We want the strain normal to the plane of Pt2Si (I4/mmm) to come to 0.5 %, within 0.1 %, by changing the biaxial strain in the (001) plane. Calculations with PBE in SIESTA show when it does. Only the settings -1, -0.5, +0.5 and +1 % are available for runs.

A first run at +0.5 % gives -0.6 %. So far the result is too low. We know that a crystal that is stretched in a plane usually gets thinner across it, so we move to -1 % and get 1.1 %. Draw a straight line through the last two results: it hits the target near -0.47 %. The nearest setting we can use is -0.5 %, and it gives 0.6 %. That is close enough to the target of 0.5 %, and we are done after three runs.